This section searches 15 crystals that contain niobium for a formation energy of −0.419 eV/atom, within 0.060 eV/atom. Calculations are done individually with UPET, using PET-MAD-S 1.6. Values of volume per atom for each candidate, from earlier calculations, are listed below.

| candidate | structure | volume per atom (Å³) |
|---|---|---|
| NbW2Mo | Pm | 16.37 |
| Ta5NbV2C8 | P2/m | 10.64 |
| Cs2NbF6 | P-3m1 | 18.97 |
| HfNbAl6 | C2/m | 16.38 |
| Nb6SiC2N3 | Amm2 | 12.11 |
| TaNb5Bi6 | Cm | 23.01 |
| NbWCN | P4/mmm | 10.69 |
| Ta2Nb4N3 | C2/m | 13.44 |
| NbMoN2 | Imm2 | 10.44 |
| Nb3Mo5 | C2/m | 16.53 |
| Ti2Nb2CN3 | I4/mmm | 10.37 |
| Ti2Nb3N5 | C2/m | 10.25 |
| Nb2AlCu | Pmmm | 15.59 |
| Ti2NbRu4W | Pmmm | 14.94 |
| Ta3Nb | P4/mmm | 18.20 |

Among crystals that contain niobium, a larger volume per atom has mostly been found together with a higher formation energy in earlier results. This trend is used to select candidates.

1. The first candidate is Ti2Nb2CN3. Its formation energy comes out as −1.423 eV/atom.
2. Too low. Moving to a larger volume per atom, the next run is Ti2NbRu4W (volume per atom 14.94 Å³), with a result of −0.433 eV/atom.

This is the required crystal. The search is complete after two runs.